## Picking out one of the sheets that contain bismuth by its ionisation energy

We are looking for a crystal among 8 sheets that contain bismuth whose ionisation energy is 6.5 eV to within 0.1 eV. The ionisation energy is calculated for one candidate after another, using HSE06+D3(BJ) in VASP. Before these calculations, the structures had been relaxed with another method, PBE+D3(BJ).

Earlier calculations already give the band gap of each candidate, as listed in the following table.

```json
[
  {"candidate": "BiSb3Te6", "form": "single layer", "band gap (eV)": 1.119},
  {"candidate": "BiSbBr6", "form": "2 layers", "band gap (eV)": 3.150},
  {"candidate": "BiSbS3", "form": "2 layers", "band gap (eV)": 1.068},
  {"candidate": "Bi2S3", "form": "parallel, S over a deeper S", "band gap (eV)": 1.299},
  {"candidate": "Bi2Te3", "form": "2 layers", "band gap (eV)": 0.877},
  {"candidate": "Bi3SbTe6", "form": "2 layers", "band gap (eV)": 0.785},
  {"candidate": "BiI3", "form": "4 layers", "band gap (eV)": 3.053},
  {"candidate": "Bi2Se2S", "form": "parallel, Se over S", "band gap (eV)": 0.951}
]
```

Earlier results for sheets that contain bismuth show that those with a larger band gap mostly have a higher ionisation energy. We used this to guide our choice of candidates. First we calculate Bi2Se2S, which gives 5.9 eV. Since we are below the target, we look for a larger band gap. For Bi2S3 it is 1.299 eV, and the result is 6.5 eV. This is the crystal we were looking for, so the search ends here after two runs.